### Finding the share of Ga replaced by Al that gives AgGaS2 (I-42d) the wanted lattice parameter b

We looked for the share of Ga replaced by Al at which the lattice parameter b of AgGaS2 (I-42d) comes to 8.0934 Å, give or take 0.0020 Å. All runs were done with r2SCAN in VASP. Keep in mind that results exist only at 0, 25, 50, 75 and 100 %.

The first run, at 75 %, gives 8.1047 Å.

This is too high. A single run can't tell us which way to move, so the next run is at 100 %, giving 8.0936 Å.

That counts as a match for the target, and the search ends here after two runs.